The target was an effective electron mass of 0.44 mₑ, within 0.07 mₑ, and the candidates were 12 crystals that contain germanium. I calculated them one at a time with r2SCAN in GPAW 26.7.0. The band gap of each candidate was already known from earlier calculations:

| candidate | structure | band gap (eV) |
|---|---|---|
| ZnGe3O7 | C2 | 2.951 |
| Li2GeN2 | I4/mmm | 1.427 |
| K2GeSnCl6 | Pm | 3.385 |
| Mg2SiGeAs4 | I-4 | 1.452 |
| YTaSiGeO8 | I-4m2 | 3.909 |
| Si3GeO8 | Pmmm | 4.799 |
| AlGeP | P3m1 | 1.016 |
| SiGe5N8 | Pm | 3.092 |
| ZnAg2GeS4 | I-42m | 0.980 |
| CsGeBrCl2 | Cm | 1.605 |
| TiGeN2O | Cc | 2.954 |
| Ga4Ge2SeS | I-4 | 0.990 |

For crystals that contain germanium, a larger band gap had mostly gone with a larger effective electron mass in earlier results. I chose candidates with that in mind. The first candidate was YTaSiGeO8, and its effective electron mass came out as 1.93 mₑ. Too high, so I moved to a smaller band gap and tried Li2GeN2, whose band gap is 1.427 eV. The result was 0.43 mₑ. That was within the tolerance of the target, so this crystal was the one I was looking for.